Search for the biaxial strain in the (001) plane that yields a specified mean nearest-neighbour distance in SiGe (Cm)

Calculations with r2SCAN+rVV10, performed in VASP, are used to find the biaxial strain in the (001) plane that brings the mean nearest-neighbour distance of SiGe (Cm) to 2.3906 Å within 0.0010 Å. The settings accessible to the calculations are restricted to 0, +1, +2 and +3 %.

Starting at 0 %, the calculation yields 2.3819 Å.

It is known that stretching a crystal usually moves its atoms apart. With the value so far too low, +2 % was therefore calculated next, giving 2.4004 Å.

The straight line through the two latest values crosses the target at roughly +0.9 %. Accordingly, +1 % is chosen as the nearest available setting, and 2.3913 Å is obtained.

The target value, 2.3906 Å, is thus reached within the tolerance, and the search was stopped.